## Searching among crystals of space group Cmcm for a target volume per atom

This part of the report searches 14 crystals of space group Cmcm for one with a volume per atom of 38.3 Å³, within 1.0 Å³, and the volume per atom of each candidate is calculated in turn with r2SCAN in VASP. The mean atomic mass of every candidate is already known and is listed in the table below.

| candidate | mean atomic mass (u) |
|---|---|
| BaBi2 | 185.1 |
| Pd3Mo2 | 102.2 |
| BiCN2F | 53.6 |
| Nb3Ru | 94.9 |
| Na2SeO4 | 27.0 |
| MgHf2O5 | 57.7 |
| ZrCu | 77.4 |
| MgVO3 | 24.6 |
| KI | 83.0 |
| KNaCl2 | 33.2 |
| NiCN2 | 24.7 |
| Al3Sb2As | 66.6 |
| Ba2ZrTiO6 | 51.0 |
| VZnO3 | 32.9 |

Earlier results for crystals of space group Cmcm show that those with a higher mean atomic mass mostly also have a larger volume per atom, and this trend was used to guide the choice of candidates.

The search begins with Nb3Ru, for which the calculation gives 16.8 Å³. This is too low, so the next candidate should have a higher mean atomic mass: BaBi2, with a mean atomic mass of 185.1 u, which gives 37.8 Å³. This value is sufficiently close to the target, so this crystal is the one the search was aiming for.